**Determination of the biaxial strain in the (001) plane at which ZnO2 (Pa-3) attains a specified minimum optical phonon frequency**

The aim is a minimum optical phonon frequency of 127.3 cm⁻¹ (tolerance 0.7 cm⁻¹) for ZnO2 (Pa-3), to be reached by adjusting the biaxial strain in the (001) plane. All runs are carried out with the unnamed plane-wave code at the HSE06 level. Runs are limited to the following settings: 0, +1, +2 and +3 %.

Starting at 0 %, the calculation yields 135.0 cm⁻¹. The first run was made at an extreme of the available settings, and the value obtained was too high. Only the settings on one side therefore remain, and +2 % is taken next. It gives 126.9 cm⁻¹. The target of 127.3 cm⁻¹ is thus reached at +2 %, with 126.9 cm⁻¹.